Question: which of 9 crystals of four elements has a maximum zone-centre phonon frequency without LO shift of 669.84 cm⁻¹, within 20.00 cm⁻¹? The maximum zone-centre phonon frequency without LO shift is calculated with PBEsol in VASP, one candidate at a time. Each candidate's volume per atom, as found in earlier calculations, is given in the table.

| candidate | structure | volume per atom (Å³) |
|---|---|---|
| SrLiAlF6 | P312 | 12.70 |
| Ba2NbAlO6 | Fm-3m | 12.48 |
| Ba2TaGaO6 | Fm-3m | 12.96 |
| ZrSiGe4N8 | R3m | 10.33 |
| BaCuSF | P4/nmm | 18.24 |
| Rb2Mg2SbP | P4mm | 29.69 |
| NaPTeSe | R3m | 23.66 |
| AlGa2AsN2 | Imm2 | 14.21 |
| Na3CaLuSe4 | P-43m | 29.51 |

Earlier results for crystals of four elements show that those with a larger volume per atom mostly have a lower maximum zone-centre phonon frequency without LO shift. This guides the choice. Ba2TaGaO6 is calculated first and gives 789.07 cm⁻¹. The value exceeds the target, so the choice moves to a larger volume per atom. BaCuSF (18.24 Å³) gives 297.81 cm⁻¹. Linear estimate from the last two results: volume per atom about 14.24 Å³. The nearest remaining candidate, AlGa2AsN2 at 14.21 Å³, gives 640.30 cm⁻¹. All three runs are done, and none gives the wanted crystal. By the search rule and the results, its volume per atom should be between 12.96 Å³ and 14.21 Å³, but no untried candidate falls there. The closest result was 640.30 cm⁻¹, for AlGa2AsN2.